The aim is to find the pressure at which N (Immm) has an effective electron mass of 1.531 mₑ to within 0.050 mₑ, using MS0 in VASP. The crystal structures had been relaxed beforehand with HSE06+D3. Calculations can only be run at the following settings: 0, 1.5, 3 and 6 GPa.

The first run, at 0 GPa, gives 2.269 mₑ. Starting from an extreme setting gave a value above the target. That leaves only the settings on one side, and 1.5 GPa comes next, at 1.799 mₑ. Drawing a straight line through the last two results suggests about 2.4 GPa. The nearest setting we can use is 3 GPa, giving 1.547 mₑ. That falls within the tolerance, which ends the search after three runs.